Goal: find, among 14 films that contain titanium, a crystal whose work function is 3.12 eV within 0.07 eV. Calculations use PBE in Quantum ESPRESSO 7.5, one candidate at a time. Earlier calculations already give the mean nearest-neighbour distance of every candidate, listed below.

```
candidate        crystal structure                    film  mean nearest-neighbour distance (Å)
ZrTiNbN3(010)                 Imm2                   8.9 Å                                2.144
TiCu(100)                     Pnma                  10.4 Å                                2.530
Ti2PtRu2Si(001)                  –  7 Å, Pt at the surface                                2.469
TiVSi4(110)                   F222                   6.1 Å                                2.456
MgTiCu2(110)                P4/mmm                   4.4 Å                                2.527
Ti2O(10-10)              CdI2 type                   7.7 Å                                2.063
TiAlNi2(110)               Heusler                   6.3 Å                                2.471
Ti4O5(100)                    I4/m                  13.3 Å                                2.013
TiNb2Mo(010)                     –  9 Å, Ti at the surface                                2.760
TiMoSi2(100)                Pmn2_1                   4.0 Å                                2.513
ZrTi3N4(11-20)                R-3m                   6.1 Å                                2.022
Hf3TiC2N2(110)                P4mm                   9.1 Å                                2.160
Ti2FeS4(001)                  C2/m                  15.8 Å                                2.376
Ti2BrN(11-20)                P-6m2                   4.6 Å                                2.179
```

Among films that contain titanium, a larger mean nearest-neighbour distance has mostly gone with a larger work function in earlier results, so the choice is made with that in mind.

A first calculation on Ti2BrN(11-20) returns 3.41 eV. Above target, so the next pick is Ti2O(10-10), whose mean nearest-neighbour distance, 2.063 Å, is smaller. Result: 3.60 eV. This goes the wrong way, with Ti2O(10-10) further from the target than the previous candidate. More than mean nearest-neighbour distance matters here, and the search carries on. With the value too high, Ti4O5(100) comes next for its smaller mean nearest-neighbour distance of 2.013 Å, and it gives 2.62 eV. A linear estimate from the last two results places the target near a mean nearest-neighbour distance of 2.039 Å. The closest remaining candidate is ZrTi3N4(11-20) (2.022 Å), which gives 3.11 eV. Found it. This crystal meets the tolerance after four runs.